## Selecting from crystals of space group R3m that contain arsenic by minimum optical phonon frequency

Search over 10 crystals of space group R3m that contain arsenic for a minimum optical phonon frequency of 30 cm⁻¹, within 2 cm⁻¹. One LDA calculation per candidate, run in CP2K. Known volumes per atom of the candidates, from earlier calculations:

| candidate | volume per atom (Å³) |
|---|---|
| ScAsTe2Se | 25.2 |
| AlBAs2 | 17.7 |
| AlGaSbAs | 25.3 |
| Al4Sb3As | 26.8 |
| AgBiAsI | 26.8 |
| GaBAs2 | 17.6 |
| GaBAsN | 12.4 |
| InBAs2 | 20.0 |
| Al7AsP6 | 20.3 |
| Al4AsP3 | 20.6 |

Among crystals of space group R3m that contain arsenic, a larger volume per atom has mostly gone with a lower minimum optical phonon frequency in earlier results. The search uses this to pick candidates.

First candidate: ScAsTe2Se, minimum optical phonon frequency 51 cm⁻¹.

Too high, so a crystal with a larger volume per atom is next: Al4Sb3As (volume per atom 26.8 Å³). It gives 29 cm⁻¹.

This crystal is the one that was looked for, and the search ends.